We screen 8 crystals that contain phosphorus for a band gap of 0.389 eV, with a tolerance of 0.060 eV. Each calculation uses PBEsol in Quantum ESPRESSO 7.5 and treats a single candidate. The crystal structures were relaxed beforehand with PBE.

The following table gives the known mean atomic mass for all candidates.

| candidate | structure | mean atomic mass (u) |
|---|---|---|
| Al4Ga2Sb3As2P | Pm | 66.12 |
| In5Sb4P | R3m | 109.21 |
| Ga2In3SbAsP3 | Pm | 77.35 |
| Sr2Pd4SbAs2P | P4mm | 90.35 |
| GaP | zinc blende | 50.35 |
| Al2InP3 | Cmc2_1 | 43.62 |
| B2PN | P-4m2 | 16.65 |
| Al5As2P3 | I-4m2 | 37.77 |

In earlier results for crystals that contain phosphorus, a higher mean atomic mass usually accompanies a smaller band gap. Candidates are chosen with this in mind.

The first candidate is GaP. Its band gap comes out as 1.496 eV. This exceeds the target. The next candidate has a higher mean atomic mass. We choose Sr2Pd4SbAs2P, with 90.35 u, which yields 0.000 eV. We draw a straight line through the last two results. It places the target near a mean atomic mass of 79.95 u. The nearest remaining candidate, Ga2In3SbAsP3 at 77.35 u, gives 0.000 eV. The value lies below the target, so we move to a lower mean atomic mass. Al4Ga2Sb3As2P has 66.12 u and gives 0.372 eV. With this result inside the tolerance, the search identifies this crystal and stops.